At which pressure does RuMo3 (P2_1/m) attain a volume per atom of 15.11 Å³, to within 0.03 Å³? This was determined from r2SCAN calculations performed with VASP. Calculations are available only at the following settings: 0, 3, 6 and 12 GPa.

The first setting, 12 GPa, gives a value of 14.73 Å³.

It is known that pressure lowers the volume per atom. As the value so far was too low, the search moved to 3 GPa, where the result was 15.18 Å³.

The results at 3 GPa and 12 GPa bracket the target. A run at the intermediate setting 6 GPa gives 15.02 Å³.

The search ends without a setting that meets the tolerance. The target of 15.11 Å³ falls between the results obtained at 3 GPa and 6 GPa, which are adjacent among the available settings. The nearest value, 15.18 Å³, belongs to 3 GPa. A straight line between the two results would reach the target at about 4.3 GPa.

For reference, all calculations are collected below in the sequence in which they were carried out.

```
pressure (GPa)  volume per atom (Å³)
12                             14.73
3                              15.18
6                              15.02
```